Finding the strain along [0001] under uniaxial stress that gives NbMoN2 (P-3m1) a chosen Fermi velocity

At which strain along [0001] under uniaxial stress does the Fermi velocity of NbMoN2 (P-3m1) reach 5.954 ×10⁵ m/s, within 0.005 ×10⁵ m/s? Calculations with PBE in CP2K answer this. A run can be set up at -3, -2, -1 and 0 %, but not at any other setting.

The first run, at 0 %, gives 5.968 ×10⁵ m/s.

The result of the first run, taken at an end of the available settings, is too high. This leaves the settings on one side only. With -2 %, the calculation gives 5.915 ×10⁵ m/s.

The target is enclosed by the runs at -2 % and 0 %. The next run, at -1 %, lies between them and gives 5.956 ×10⁵ m/s.

That lies within the tolerance around the target of 5.954 ×10⁵ m/s. The search stops here.

By interpolation, the setting for exactly 5.954 ×10⁵ m/s is about -1.05 %.